Using VASP 6.6.1 with PBE+U, maximum atomic spin moment is calculated candidate by candidate to find which of 11 crystals that contain ruthenium reaches 2.5 μB within 0.2 μB. Previously calculated values of the volume per atom for all candidates are collected in the table that follows.

| candidate | structure | volume per atom (Å³) |
|---|---|---|
| Eu2Cu2RuP4 | Ibam | 18.07 |
| Gd2Ru3Sn9 | Cmcm | 22.44 |
| GdRu4Sn6 | I-42m | 21.55 |
| YVRu2O7 | C2/c | 11.33 |
| CrCoRuO4 | Imma | 10.91 |
| Eu2Ga9Ru5 | I4/mmm | 16.70 |
| Gd3Ru8C6 | Fmmm | 13.07 |
| SrCo3Ru4O12 | Im-3 | 10.73 |
| Sr4CrRuO8 | Cmmm | 13.90 |
| Gd2NiRuO6 | P2_1/c | 11.88 |
| Gd5Zn2Ru3 | I2_13 | 22.69 |

For crystals that contain ruthenium, earlier results show that a larger volume per atom mostly goes with a larger maximum atomic spin moment. This trend guides the choice of the next candidate.

Starting with Gd5Zn2Ru3 yields 7.0 μB. Next is Gd3Ru8C6, whose volume per atom of 13.07 Å³ is smaller. Its result is 6.9 μB. A smaller volume per atom is needed, and SrCo3Ru4O12 (10.73 Å³) is calculated next, returning 2.5 μB. This crystal is the one sought, and the search ends after three runs.